This entry searches 12 crystals of three elements for one with a formation energy of -0.79 eV/atom, allowing 0.08 eV/atom. I calculate candidates in turn with PBEsol, using VASP.

For each candidate, the table below lists the mean nearest-neighbour distance from earlier calculations.

```
candidate          mean nearest-neighbour distance (Å)
TaCrO4 (I4_1md)                                  1.943
Sr3GaN3 (P6_3/m)                                 2.176
InFeO3 (R3m)                                     1.950
AlFe3B (Pm-3m)                                   2.044
HfFeSi (Pnma)                                    2.436
ScAlGa (Imma)                                    2.774
LiV2O5 (Pnma)                                    1.736
BaGa2As2 (P2_1/c)                                2.655
MgPdO2 (R-3m)                                    2.135
CrNiF4 (Cmmm)                                    1.970
Mg2VO3 (Immm)                                    2.083
Y3ScAg4 (Im-3m)                                  3.061
```

For crystals of three elements, earlier results suggest that a larger mean nearest-neighbour distance mostly goes with a higher formation energy, and the choice of candidates follows this. Starting with MgPdO2, the formation energy is -1.26 eV/atom. Since the value is too low, a larger mean nearest-neighbour distance is needed. HfFeSi has 2.436 Å and gives -0.86 eV/atom. So this is the crystal that fits the target of -0.79 eV/atom. The search ends after two runs.